## Finding the biaxial strain in the (001) plane that gives HfIn2GeO7 (Cm) a target minimum direct gap

I wanted to find the biaxial strain in the (001) plane at which the minimum direct gap of HfIn2GeO7 (Cm) reaches 4.213 eV, within 0.020 eV, using HSE06@PBE calculations in GPAW. All structures used here had first been relaxed with PBEsol. Calculations can be carried out at -3, -1.5, 0, +1.5 and +3 % and at no other setting.

I began with a run at 0 %, which gave 4.137 eV. The value is below the target. To find the direction, I tried +1.5 %, which gave 4.048 eV. A straight line through the last two runs reaches the target at about -1.3 %. The nearest available setting is -1.5 %, which gave 4.208 eV. The result lies within the tolerance of the target, so no further runs are needed.